Among 8 films with (010) faces, the task is to find one with an ionisation energy of 5.593 eV, within 0.040 eV. Candidates were run with r2SCAN in GPAW, one by one. The geometries used here come from an earlier relaxation with PBEsol, not with the method that produced the tabulated values.

Below, each candidate is listed with its band gap as found in earlier calculations.

| candidate | crystal structure | film | band gap (eV) |
|---|---|---|---|
| Zn2Cd2TeSe3(010) | Cm | 4.2 Å | 2.821 |
| YSc2N3(010) | Immm | 6.9 Å | 0.561 |
| AlGaBP3(010) | Imm2 | 3.6 Å | 1.551 |
| Al2Ga3AsP4(010) | Cm | 5.8 Å | 0.641 |
| InI(010) | – | 12 Å, In at the surface | 1.543 |
| Ga5SbAs4(010) | Imm2 | 10.2 Å | 0.615 |
| CuAsS(010) | Pnma | 5.6 Å | 1.066 |
| Cu2GeS3(010) | Cc | 16.7 Å | 0.608 |

Among films with (010) faces, a larger band gap has mostly gone with a higher ionisation energy in earlier results, and the search uses this.

First in line is YSc2N3(010). Its ionisation energy is 3.438 eV.

Too low, so we looked for a larger band gap. The choice is Zn2Cd2TeSe3(010), whose band gap is 2.821 eV, and the result is 6.051 eV.

That is too high, so a crystal with a smaller band gap comes next: AlGaBP3(010), with a band gap of 1.551 eV. It gives 5.409 eV.

Result: none. Judging by the results so far and the search rule, the band gap of the wanted crystal should be between 1.551 eV and 2.821 eV. No candidate left to try has a band gap in that range. The best result, 5.409 eV, belongs to AlGaBP3(010).